It is to be determined at which pressure a density of 9.346 g/cm³ ± 0.040 g/cm³ is obtained for Hf3Ti3C4 (P3m1). PBEsol calculations are run in VASP 6.6.1 for this. Runs may be carried out at 0, 4, 8, 12 and 16 GPa, and at no other settings.

First, 0 GPa is tried. This gives 8.896 g/cm³.

It is known that pressure raises the density. With the current value too low, the search was therefore moved to 4 GPa, which gave 9.126 g/cm³.

A straight line through the last two runs reaches the target at about 7.8 GPa. The nearest available setting, 8 GPa, gives 9.343 g/cm³.

The result lies close enough to the target, and no further runs are needed. In total, three runs were made.